A search was undertaken among 12 crystals that contain phosphorus for a formation energy of -0.63 eV/atom, within 0.04 eV/atom. Candidates are treated individually, with PBE in VASP 6.6.1.

For all candidates the mean atomic mass is available in advance. The values are as follows.

| candidate | structure | mean atomic mass (u) |
|---|---|---|
| La2Mn3Cu9P7 | Pm | 58.64 |
| ZrCo2P12 | C2/c | 38.72 |
| WP | rock salt | 107.41 |
| Ga5SbAsPN2 | Cm | 60.43 |
| Ga4In4SbAs5P2 | Fmm2 | 81.03 |
| TaNb3P4 | P1 | 72.95 |
| GaSbP2 | P-4m2 | 63.36 |
| Ga13Co4P4 | F-43m | 60.29 |
| Pr2Fe12P7 | P-6 | 55.66 |
| Al2AsP | Pmmn | 39.96 |
| V2PN | R-3m | 36.72 |
| ZnP2 | P2_1/c | 42.44 |

Within crystals that contain phosphorus, earlier results suggest that the formation energy is mostly higher where the mean atomic mass is higher. The candidates are chosen with this in mind.

The search started from La2Mn3Cu9P7, for which the calculated formation energy is -0.47 eV/atom. The result lies above the target. Accordingly, Pr2Fe12P7 was selected, whose mean atomic mass of 55.66 u is lower. Its calculation yielded -0.66 eV/atom. This crystal meets the requirement, and the search is accordingly closed.